The aim here is to find the pressure at which MgGe2PbN4 (Cm) has a change in volume per atom of -5.874 %, give or take 0.400 %. Each run uses PBE+D3 in CP2K. Runs can be done only at 2.5, 5, 7.5 and 10 GPa, and at no other settings.

We start at 5 GPa, which gives -5.056 %.

This is too high, and the right direction is not yet known. At 7.5 GPa, the second run gives -7.080 %. The search ends without a match. The target of -5.874 % falls between the results for the neighbouring settings 5 GPa and 7.5 GPa, and both miss the tolerance. 5 GPa comes closest with -5.056 %. Interpolating linearly puts the target at roughly 6.0 GPa.